We ask which of 9 films that contain tellurium has an ionisation energy of 5.83 eV, within 0.03 eV. The ionisation energy is calculated with WC in Quantum ESPRESSO, one candidate at a time. Before these calculations, the crystal structures had been relaxed with PBE. For each candidate, the table below lists the band gap obtained in earlier calculations.

```
candidate          crystal structure                    film  band gap (eV)
Cd2HgTe3(100)                  I-4m2                   7.1 Å          1.100
PtTe2(10-10)               CdI2 type                   3.5 Å          0.409
MgCd2Te3(11-20)                 P3m1                   9.3 Å          1.663
MgTe(10-10)                 wurtzite                  16.0 Å          2.306
Al2TeC(11-20)                      –  7 Å, Te at the surface          0.781
SnPbTeS(010)                      Cm                   4.4 Å          1.265
Al4TeSeC2(11-20)                   –  7 Å, Se at the surface          0.900
Bi2Sb2Te3Se3(010)                 Cm                   8.4 Å          1.077
CdPbTeSe(11-20)                  R3m                   4.4 Å          1.968
```

Within films that contain tellurium, earlier results link a larger band gap to a higher ionisation energy in most cases, which offers a guide for the search.

A first calculation on Al4TeSeC2(11-20) yields 4.97 eV. Being below the target, this result leads us to MgTe(10-10), which has a larger band gap of 2.306 eV. The calculation returns 5.85 eV. The search thus ends with this crystal, which matches the target of 5.83 eV within the tolerance. In total it took two runs.